Calculations with SevenNet-0 in SevenNet are used to identify which of 11 crystals that contain tantalum has a formation energy of 0.4607 eV/atom, within 0.1000 eV/atom. The candidates are treated one at a time.

The mean atomic mass of each candidate is already known and is listed below.

| candidate | mean atomic mass (u) |
|---|---|
| TaNb5N6 (P-62m) | 61 |
| LiTaSe2 (P6_3/mmc) | 86 |
| TaN (WC type) | 97 |
| TaNbCo4 (Pmma) | 85 |
| ScTaO4 (I-4m2) | 48 |
| TaNb2C3 (Immm) | 67 |
| TaNb5C3N3 (P-62m) | 60 |
| TaHg3 (Cu3Au type) | 196 |
| TaCo5IrMo (Amm2) | 95 |
| KLiTa2O6 (Pmm2) | 50 |
| Li5TaO5 (C2/m) | 27 |

The choice is guided by earlier results for crystals that contain tantalum, in which those with a higher mean atomic mass mostly also have a higher formation energy.

The search begins with TaNb2C3, which gives -0.5693 eV/atom. The result lies below the target. Moving to a higher mean atomic mass, the next candidate is TaN, at 97 u, and it gives -1.0268 eV/atom. The value obtained for TaN departs from the target rather than approaching it. This shows that the mean atomic mass is not the only relevant factor, and further candidates are considered. Since the value is too low, a candidate with a higher mean atomic mass follows, namely TaHg3 with 196 u. The calculation gives 0.4461 eV/atom. The search is complete, since this crystal meets the target, 0.4607 eV/atom.